Tuning the strain normal to the plane of Au3Pt2 (R-3m) through the biaxial strain in the (0001) plane

The aim of this part of the work was to locate the biaxial strain in the (0001) plane for which the strain normal to the plane of Au3Pt2 (R-3m) equals 1.2 % within a tolerance of 0.2 %. The calculations were carried out with r2SCAN in the unnamed code. Since runs are possible only at -2, -1, +1 and +2 %, the answer is restricted to these values.

We began at −2 %, where the calculation yields 2.4 %. It is known that a crystal that is stretched in a plane usually gets thinner across it. As the current result was too high, this pointed to +1 % as the next setting, and the run there gave −1.2 %.

The straight line defined by the last two results crosses the target at approximately −1.0 %, so the next run was made at −1 %, the nearest available setting. It yields 1.2 %. The result is thus within the tolerance, and the search concluded after three runs in total.

The runs described above are summarized in the following table in the sequence in which they were made.

| strain (%) | normal strain (%) |
|---|---|
| −2 | 2.4 |
| 1 | −1.2 |
| −1 | 1.2 |